Candidates among crystals that contain titanium for a wanted maximum instantaneous d-shell moment

I looked for a maximum instantaneous d-shell moment of 1.219 μB, within 0.030 μB, among 10 crystals that contain titanium. Each candidate was calculated in turn, using PBEsol+DMFT in w2dynamics 1.1.5 on the bands of Quantum ESPRESSO 7.5. I didn't relax the structures with the method used here. They had been relaxed with r2SCAN beforehand. The DMFT results are for the paramagnetic state at 600 K.

From earlier calculations, the candidates have the following maximum lasting d-shell moments.

| candidate | structure | max. lasting moment of a d shell (μB) |
|---|---|---|
| Hf3TiO8 | Cmmm | 0.0 |
| TiPdTe4 | P-3m1 | 0.2 |
| Ti3Ag5 | Amm2 | 1.1 |
| Ti2Pb2O5 | P4/mmm | 0.1 |
| ScTiN2 | R-3m | 0.1 |
| TiCrN2 | P4/mmm | 2.5 |
| ZrTiO2 | P321 | 0.0 |
| Ti2NbSi4Ge2 | C222 | 0.1 |
| Ti5SeS3 | Cm | 0.2 |
| TiZn2SnO6 | R3 | 0.0 |

The choice follows a trend seen for crystals that contain titanium: where the maximum lasting d-shell moment is larger, the maximum instantaneous d-shell moment is mostly larger too. I started with TiCrN2, which gave 2.836 μB. That is too high, so I picked a crystal with a smaller maximum lasting d-shell moment: Hf3TiO8, at 0.0 μB. It gave 1.137 μB. Too low. Next was Ti2Pb2O5, with a larger maximum lasting d-shell moment of 0.1 μB. The result was 1.240 μB. This one fits, so I stopped here.